### Finding the biaxial strain in the (11-20) plane at which GaP (R-3m) has a desired mean nearest-neighbour distance

Calculations with r2SCAN+D4 in the unnamed plane-wave code were used to locate the biaxial strain in the (11-20) plane at which the mean nearest-neighbour distance of GaP (R-3m) came to 2.293 Å, within 0.002 Å. Only the settings -1, 0, +1 and +2 % were available for the calculations.

At 0 %, the initial run resulted in 2.283 Å. The value obtained so far was too low. Since stretching a crystal usually moves its atoms apart, the search moved to +2 %, which gave 2.302 Å. Drawing a straight line through the last two points gave an estimate of about +1.1 %. The nearest available setting was +1 %, which gave 2.292 Å. This value fell within the tolerance, so the search was concluded after three runs.